## Tuning the band gap of AlGa2As3 (P3m1) by biaxial strain in the (0001) plane

This search concerned the biaxial strain in the (0001) plane needed for AlGa2As3 (P3m1) to reach a band gap of 2.356 eV, within 0.001 eV. The band gap was calculated with PBE0@PBE, using GPAW. Before these calculations, the structures had been relaxed using PBEsol. Runs could be performed only at -2.25, -1.5, -0.75 and 0 %.

At -0.75 %, the first run gave 2.286 eV. The value was too low. Since one run alone did not show which way to go, a second run followed at 0 %, giving 2.170 eV. A linear estimate from the last two runs put the target at about -1.20 %, so the next run was made at the nearest available setting, -1.5 %. It gave 2.356 eV. This was within the tolerance, and the search ended there.